The task is to find which of 11 crystals that contain indium has a maximum zone-centre phonon frequency without LO shift of 376 cm⁻¹, within 10 cm⁻¹. We shall calculate the maximum zone-centre phonon frequency without LO shift with PBEsol in the unnamed code, taking one candidate after another.

From earlier calculations we already know the mean nearest-neighbour distance of each candidate:

| candidate | structure | mean nearest-neighbour distance (Å) |
|---|---|---|
| AlGaIn2Sb4 | P-4m2 | 2.708 |
| InSb2BrO4 | P4/mmm | 2.319 |
| In5Sb2As3 | Imm2 | 2.669 |
| InCuSe2 | P-4m2 | 2.451 |
| Sc6In2O | Fm-3m | 2.401 |
| AlIn5Sb6 | P3m1 | 2.780 |
| InBO3 | R-3c | 1.538 |
| Ga5InP6 | P3m1 | 2.371 |
| InCu2Sb | P-6m2 | 2.580 |
| InNi | P6/mmm | 2.606 |
| In2Au2Pd | P-3m1 | 2.741 |

For crystals that contain indium, earlier results suggest that the maximum zone-centre phonon frequency without LO shift is mostly lower where the mean nearest-neighbour distance is larger. This is our guide in choosing the next candidate. Our first calculation is for AlGaIn2Sb4, and it gives 308 cm⁻¹. Too low. Following the rule of thumb, we move to a smaller mean nearest-neighbour distance and try In5Sb2As3 (2.669 Å), which gives 216 cm⁻¹. The result for In5Sb2As3 has moved away from the target, against the rule of thumb, so mean nearest-neighbour distance is not all that counts. We carry on with the search. Since the value is too low, we look for a smaller mean nearest-neighbour distance. InCuSe2 has 2.451 Å, and its result is 207 cm⁻¹. With InCuSe2, we have moved away from the target despite the rule of thumb. The mean nearest-neighbour distance alone does not decide the result, and we carry on searching. We are below the target, so we go to Ga5InP6, whose mean nearest-neighbour distance is smaller at 2.371 Å. This gives 383 cm⁻¹. The result is near enough to 376 cm⁻¹, and this crystal is the one we wanted.